At which share of Ca replaced by Cd does the volume per atom of CaF2 (fluorite) come to 13.63 Å³, within a tolerance of 0.02 Å³? This is established through calculations with HSE06 using VASP. The set of permitted settings comprises 0, 25, 50, 75 and 100 % and nothing beyond these.

The search begins at 75 %, where the result is 13.45 Å³. The result lies below the target. Since one run alone does not show which way to go, a further calculation follows at 100 %. It yields 13.36 Å³. A straight line through the last two runs reaches the target at about 25 %. The nearest available setting is 25 %, which gives 13.62 Å³. The value falls within the accepted tolerance, which brings the search to an end after three runs.